# A set band gap sought among crystals that contain oxygen

The question was which of 11 crystals that contain oxygen came to a band gap of 2.028 eV, within 0.200 eV. Candidates were calculated one after the other with PBE+D2 in Quantum ESPRESSO. Structures used here came from an earlier relaxation with PBEsol.

The mean atomic mass of each candidate was already known:

```
candidate  structure  mean atomic mass (u)
Nb3MoO6           R3                  47.1
InNi2SbO6         R3                  45.0
SnO2          P3_221                  50.2
Sr2ZrTiO6     P4/mbm                  41.0
MgZnO2            Cm                  30.4
MgTiO3           R-3                  24.0
LiH2BrO         Cmcm                  21.0
V2ZnO6            C2                  29.3
NbInO4          P2/c                  45.3
SiO2        P4_32_12                  20.0
LiFePO4         Fdd2                  22.5
```

Among crystals that contain oxygen, a higher mean atomic mass had mostly gone with a smaller band gap in earlier results. The search was steered by this. The search began with SnO2. Result: 1.812 eV. The last result was below the target. Next was Nb3MoO6, chosen for its lower mean atomic mass of 47.1 u, and it gave 0.000 eV. Contrary to the guide, Nb3MoO6 gave a result further from the target, which showed that the mean atomic mass was not all that counted. Search continued. Since the value was too low, the next candidate needed a lower mean atomic mass. V2ZnO6, at 29.3 u, was run and gave 2.552 eV. Linear estimate from the last two results: target at a mean atomic mass of about 33.0 u. Closest remaining candidate was MgZnO2 (30.4 u). Result: 2.062 eV. That matched the target of 2.028 eV within the tolerance, and the search among crystals stopped here.